## Looking for a target band gap among crystals of three elements

Goal: among 10 crystals of three elements, find one whose band gap is 5.901 eV, allowing 0.200 eV either way. We run DD-r2SCANH in VASP for one candidate at a time. These calculations start from structures that had already been relaxed with r2SCAN. For each candidate the mean atomic mass is already available:

```
candidate         mean atomic mass (u)
ZnBeO2 (I-42d)                      27
W3SeO12 (R-3)                       51
IrSbSe (P2_13)                     131
ZnBeSe2 (I-42d)                     58
CsBe4P3 (P4/mmm)                    33
GaAuS2 (R-3m)                       83
ZnBeS2 (I-42d)                      35
AlGaO3 (R3c)                        29
Sr6GeO8 (Fm-3m)                     48
ZrSnO4 (Pc)                         46
```

For crystals of three elements, earlier results suggest that the mean atomic mass and the band gap tend to move in opposite directions: a higher mean atomic mass mostly means a smaller band gap. That guides which candidate to try.

Our first calculation is for ZnBeS2. The result is 4.619 eV. That is too low, so we pick a crystal with a lower mean atomic mass next: ZnBeO2, whose mean atomic mass is 27 u. It gives 5.780 eV. This crystal meets the target of 5.901 eV within the tolerance, and the search ends.